The task in this entry is to find the shear strain between [110] and [001] at which the band gap of MgO (rock salt) comes to 4.810 eV, with a tolerance of 0.010 eV. I use PBEsol+D3 in GPAW 26.7.0. Only the settings 0, +1.8, +3.6 and +5.4 % are open to calculation.

The first run, at +1.8 %, gives 4.735 eV.

Too low. To find the direction I need a second point, and at +5.4 % I obtain 4.572 eV.

The linear estimate through the last two points is +0.1 %. Taking the nearest available setting, 0 %, I obtain 4.806 eV.

The result falls inside the tolerance, and I stop the search at this point.